I look for the shear strain between [110] and [001] that gives BaCaTi2O6 (P4/mmm) a mean nearest-neighbour distance of 2.0802 Å, within 0.0020 Å. Method: CHGNet 0.3.0, run in the chgnet package. I have no settings other than 0, +2.25, +4.5 and +6.75 % to work with.

First run, at 0 %: 2.1239 Å. I started at one end of the available settings and the value was too high. Every remaining setting lies on one side. With +2.25 % the value is 2.1000 Å.

From a straight line through the last two runs: about +4.1 %. Next run at +4.5 %, the closest I can use. Result: 2.0870 Å. Right way, too small a step. I try +6.75 %, which gives 2.0796 Å. This result is within the tolerance, so no further runs are needed.